The pressure is sought at which AlFeBi2O6 (C2/m) has a mean nearest-neighbour distance of 1.984 Å, within 0.001 Å, using calculations with AM05 in SIESTA 5.4.2. Calculations are available only at 0, 2, 4 and 8 GPa.

A first calculation at 0 GPa gives 1.994 Å. It is known that pressure usually brings the atoms closer together. As the current value is too high, the next run uses 4 GPa and gives 1.988 Å. By a linear estimate from the last two runs, the target lies at about 6.7 GPa. The nearest setting, 8 GPa, yields 1.984 Å. With this value inside the tolerance, no further runs are needed.